The Debye temperature of LiMgAs (half-Heusler) is calculated at several values of share of As replaced by Bi with PET-OMAD-S in UPET, until it reaches 342.52 K to within 9.00 K. Runs can be carried out at 0, 25, 50, 75 and 100 %, and nowhere in between.

At 0 %, the first calculation gives 410.70 K.

A value above the target from the first run, taken at an end of the range, leaves only one direction open. Next in that direction is 50 %, with a result of 294.09 K.

On a linear estimate from the two latest runs, the target lies near 29 %. The nearest setting is 25 %, giving 337.82 K.

This meets the target within the tolerance, so the search is complete after three runs.